### Finding the pressure that gives SrLa2Sn3O9 (P-3m1) a chosen lattice parameter c

This section searches for the pressure that gives SrLa2Sn3O9 (P-3m1) a lattice parameter c of 7.1810 Å, within 0.0100 Å, using PBEsol in SIESTA 5.4.2. Runs are limited to 0, 2.5, 5 and 10 GPa, and no other setting can be chosen.

We start at 2.5 GPa and obtain 7.2464 Å. So far the result is too high, and pressure usually shortens the lattice parameters. The search therefore moves to 10 GPa, on the side that corrects this, and obtains 7.0830 Å. A linear estimate based on the last two runs points to about 5.5 GPa. At 5 GPa, the closest setting available, we obtain 7.1812 Å. With that, the target is reached within the tolerance and the workflow stops.